AlAs (zinc blende): which biaxial strain in the (111) plane gives an in-plane stress of 2.9 GPa, to within 0.3 GPa? Calculations with PBEsol in VASP 6.6.1 should answer this. Possible settings for the runs: -2, -1, +1 and +2 % only.

Run 1, at +1 %, gives 1.5 GPa. +2 % next, because the value is too low and more stretching needs more tensile stress. Result: 3.0 GPa. This is close enough to 2.9 GPa, so the search ends here, after two runs. The runs, interpolated, would give exactly 2.9 GPa at about +1.93 %.